The aim is to find the biaxial strain in the (001) plane at which Pb4Bi4Te5Se5 (Pm) has a volume per atom of 32.38 Å³, to within 0.03 Å³. Calculations use rev-vdW-DF2 in Quantum ESPRESSO 7.5. Calculations can be done at 0, +0.8, +1.6 and +2.4 % only, which sets the resolution of the answer.

We start at 0 % and obtain 31.77 Å³. The value so far is too low. Since stretching a crystal usually gives it more volume, the next run moves to +0.8 %. It gives 31.97 Å³. A linear estimate from the last two runs puts the target near +2.44 %. We run at +2.4 %, the closest available setting, and obtain 32.40 Å³. The result is close enough to 32.38 Å³, and no further runs are needed.

Table of runs to date, in the order performed:

| strain (%) | volume per atom (Å³) |
|---|---|
| 0 | 31.77 |
| 0.8 | 31.97 |
| 2.4 | 32.40 |